Which biaxial strain in the (001) plane brings the mean nearest-neighbour distance of HfNb2MoN4 (P2/m) to 2.214 Å, give or take 0.001 Å? The calculations below, done with PBEsol in VASP 6.6.1, settle it. Runs were only possible at 0, +1, +2 and +3 %, so the answer is limited to those points.

First try: 0 %, which gives 2.204 Å. The value so far is too low. Since stretching a crystal usually moves its atoms apart, the next setting to try is +2 %, which gave 2.224 Å. Linearly, the last two runs point to about +1.0 %. I used +1 %, the nearest setting, and got 2.214 Å. That is within tolerance of the target, so the search stops here.